The question is which pressure brings the lattice parameter c of B2PN (P-3m1) to 14.09 Å, within 0.03 Å. Each run uses rVV10 in the unnamed code. Runs can be made at 0, 1, 2 and 3 GPa and at no other settings.

The search starts at 0 GPa and gets 14.57 Å. Because pressure usually shortens the lattice parameters, a value that is too high points to 1 GPa. That setting gives 14.31 Å. On a straight line through the last two points, the target lies at about 1.8 GPa. A run at the nearest setting, 2 GPa, gives 14.09 Å. That is close enough to 14.09 Å, within tolerance, so no further run is made.